This study seeks the pressure that brings the minimum direct gap of Sn2SeS (Pmn2_1) to 0.933 eV, within 0.010 eV, by means of r2SCAN+rVV10 calculations with the unnamed code. The available runs are restricted to settings of 0, 2, 4 and 6 GPa.

The first run, at 0 GPa, gives 1.222 eV.

A result that is too high at the outermost setting leaves only one direction open. The subsequent run therefore used 4 GPa, for which the value was 1.087 eV.

The direction was right but the step too small. A run at 6 GPa, further along, gives 0.929 eV.

With this result inside the tolerance, the search is complete after three runs in total.